## Tuning the band gap of Si3N4 (P6_3/m) by pressure

The question is at which pressure the band gap of Si3N4 (P6_3/m) reaches 5.94 eV, within 0.01 eV. I answer it with HSE06@PBE calculations in GPAW 26.7.0. The crystal structures were relaxed beforehand with r2SCAN. The protocol allows runs at 0, 5, 10 and 15 GPa and at no other settings.

At 0 GPa, the first calculation yields 5.80 eV. I began at the extreme setting of the range. That result fell short of the target, which leaves only the settings on one side. With 5 GPa I get 5.87 eV.

Drawing a straight line through the last two runs puts the target at roughly 10.0 GPa. I take 10 GPa, the nearest available, and get 5.94 eV. This is close enough to 5.94 eV, so no further run is needed.